This search finds the share of Br replaced by H for which KBr (rock salt) reaches a Poisson's ratio of 0.264, with a tolerance of 0.004. Runs use PBEsol in VASP. Permitted settings for the runs are 0, 25, 50, 75 and 100 %. Intermediate values are not available.

A first calculation at 100 % yields 0.199. The opening run at the end of the available range fell short of the target. With one side excluded, 75 % is tried next. It gives 0.237. From a straight line through the last two points, the target lies near 57 %. At 50 %, the nearest setting, the result is 0.255. Right direction, too short a step. At 0 % the result is 0.277. A linear estimate from the last two runs puts the target at about 30 %. The run at 25 %, the closest setting, gives 0.267. The target is met within the tolerance, which ends the search.